### Adjusting the mean nearest-neighbour distance of AlN (single layer) by share of N replaced by P

At which share of N replaced by P does AlN (single layer) attain a mean nearest-neighbour distance of 1.854 Å, within a tolerance of 0.010 Å? Calculations with RPBE in GPAW 26.7.0 are used to answer this. The set of admissible settings is restricted to 0, 25, 50, 75 and 100 %.

An initial calculation at 0 % yields 1.821 Å.

At the extreme setting used first, the computed value is too low. The remaining settings lie on a single side, and 50 % is taken next. It gives 1.945 Å.

On a linear estimate from the last two runs, the target lies near 13 %. The closest setting available is 25 %, and the result there is 1.890 Å.

No available setting reproduces 1.854 Å within the tolerance. The neighbouring settings 0 % and 25 % bracket the target, and the better of them, 0 %, gives 1.821 Å. A straight line through both results reaches the target at approximately 12 %.